Here is the search for a longitudinal speed of sound of 7.2 km/s, within 0.2 km/s, among 11 crystals of space group P-3m1. Each candidate was calculated in turn with PBEsol in the unnamed plane-wave code. The table below collects the mean nearest-neighbour distance of the candidates from earlier calculations.

```
candidate   mean nearest-neighbour distance (Å)
TiAl2Ru3                                 2.5761
In2Au2Sn                                 2.8146
ZrMoN2                                   2.2060
VWN2                                     2.0894
Zr2WN3                                   2.2134
Sn3SeS2                                  2.8922
Ti3Mo3C2N4                               2.1504
WMo3N4                                   2.1498
Zn2SnS3                                  2.5830
Y3Mg2Sn                                  3.1562
Sc3Sb2S                                  2.7553
```

To choose, I relied on what earlier results show for crystals of space group P-3m1: where the mean nearest-neighbour distance is larger, the longitudinal speed of sound is mostly lower.

First up was ZrMoN2, with a result of 8.2 km/s.

Too high, so I picked Zn2SnS3, whose mean nearest-neighbour distance of 2.5830 Å is larger. Its result was 4.9 km/s.

Going by a straight line through the last two results, a mean nearest-neighbour distance of about 2.3202 Å should hit the target. That made Zr2WN3, with 2.2134 Å, the next choice, and it gave 6.9 km/s.

Unfortunately, the search ended without finding it. What the results and the search rule point to is a mean nearest-neighbour distance between 2.2060 Å and 2.2134 Å, and there is no untested candidate left in that range. The closest value was that of Zr2WN3, at 6.9 km/s.